For 11 crystals of space group C2/m, the formation energy is calculated successively with r2SCAN in GPAW until one is found with a value of −1.98 eV/atom, within 0.08 eV/atom.

The following table lists the candidates together with their mean atomic mass, which is already known.

```
candidate  mean atomic mass (u)
CaAu2Sn2                  134.3
Al2O3                      20.4
HfTaRu2O8                  57.5
NbNO                       41.0
Ba3Ge2Pb7                 167.3
ZrTi2VC4                   35.7
Ca2HgC3N6                  33.4
W6Mo                      171.3
Ti2CN                      30.4
Pb2SeS                    131.4
GaIn2Te3                  113.7
```

Among crystals of space group C2/m, previous calculations indicate that a higher mean atomic mass generally accompanies a higher formation energy. The search is directed accordingly. The initial candidate, CaAu2Sn2, gives a value of −0.50 eV/atom. Since the value exceeds the target, the search turns to a crystal with a lower mean atomic mass, namely NbNO (41.0 u). The result is −1.97 eV/atom. This crystal thus satisfies the condition of the search, which ends here.